This search asks which of 13 crystals that contain germanium has a minimum direct gap of 1.310 eV, within 0.100 eV. We calculate the minimum direct gap with TPSS in VASP, one candidate at a time. Before these calculations, we relax all crystal structures with PBEsol. The following table gives the known mean atomic mass for all candidates.

| candidate | mean atomic mass (u) |
|---|---|
| Si2Ge2Sn (Cm) | 64 |
| Si3Ge3N8 (R3) | 30 |
| GeO2 (Pa-3) | 35 |
| In2Ge2O7 (C2/m) | 44 |
| Sr6SiGeO2 (Imm2) | 66 |
| In8SiGeO16 (P-1) | 49 |
| Ge2Bi2Te3Se2 (Cm) | 123 |
| GeSnTe2 (Cm) | 112 |
| Si2Ge3SnN8 (Pm) | 36 |
| MgCdGeSnO6 (R3) | 42 |
| Si4GeC5 (P3m1) | 25 |
| Ge2TeS (Cm) | 76 |
| SiGe3 (P6_3mc) | 61 |

The search draws on a trend from earlier results: crystals that contain germanium with a higher mean atomic mass mostly have a smaller minimum direct gap.

The search begins with GeSnTe2, which gives 0.299 eV.

Too low, so we choose Sr6SiGeO2, whose mean atomic mass is lower at 66 u. Its result is 0.169 eV.

The rule of thumb fails for Sr6SiGeO2, whose result moves away from the target. Other factors besides the mean atomic mass matter. Since the value is too low, we move to a lower mean atomic mass and calculate GeO2 (35 u), which yields 1.332 eV.

With 1.332 eV, GeO2 meets the target of 1.310 eV. The search takes three runs.